## Screening crystals that contain titanium by density of states near the Fermi level

Which of these 12 crystals that contain titanium reaches a density of states near the Fermi level of 0.56 states/eV per atom, to within 0.03 states/eV per atom? To find out, we run PBE calculations in VASP, one crystal after another. The table below lists the volume per atom of each candidate, taken from earlier calculations.

```
candidate         volume per atom (Å³)
Hf3TiC4 (Cmmm)                   12.00
TiAl2 (Immm)                     16.38
TiTa3C4 (Pm-3m)                  10.99
TiAl2Cu (Imm2)                   15.13
Ti2NiRu (P4/mmm)                 14.12
HfTi2CN2 (Immm)                  10.60
TiTaO4 (R-3m)                    10.14
Ti3WC4 (Pm-3m)                   10.18
Ti3Al5 (P4/mmm)                  16.03
Ti3Nb (Imm2)                     17.54
TiMoN2 (R-3m)                     9.85
Ti2Mo2CN3 (Pmm2)                  9.98
```

Previous results for crystals that contain titanium show density of states near the Fermi level mostly increasing with volume per atom, so the candidates are chosen with that in mind. First up is TiTaO4. The calculation gives a density of states near the Fermi level of 0.71 states/eV per atom. The result is above the target. Next is TiMoN2, whose volume per atom is smaller at 9.85 Å³, and it comes out at 0.56 states/eV per atom. This crystal meets the target within the tolerance. The search took two runs in total.